The target is a band gap of 1.771 eV for TaVO5 (P2_1/m), within 0.020 eV. The setting to vary is biaxial strain in the (010) plane. Each run uses r2SCAN in VASP. The settings at which a calculation may be performed are restricted to -3, -1.5, 0, +1.5 and +3 %.

The first run is at 0 %. It gives 1.851 eV.

The value is above the target. The direction is not yet known. A second run at −1.5 % gives 1.784 eV.

The value is close enough to the target. No further runs are needed.